The study seeks the share of Hf replaced by Nb at which Hf3Si2 (P4/mbm) has a lattice parameter a of 6.9949 Å, within 0.0005 Å. We run r2SCAN in the unnamed code to find it. Runs are available at 0, 2.78, 4.17 and 8.33 % and at no other setting.

We start at 0 % and obtain 7.0053 Å. The opening run at the edge of the range returns a value above the target. That leaves settings on one side only, and 2.78 % comes next, with a result of 6.9960 Å. The last step goes the right way but not far enough, so we continue to 4.17 %. It gives 6.9935 Å. Between 2.78 % and 4.17 %, two adjacent settings, the result passes through 6.9949 Å. Neither setting comes within the tolerance, and the search ends here. 2.78 % lies closest with 6.9960 Å. A straight line through both results meets the target at about 3.4 %.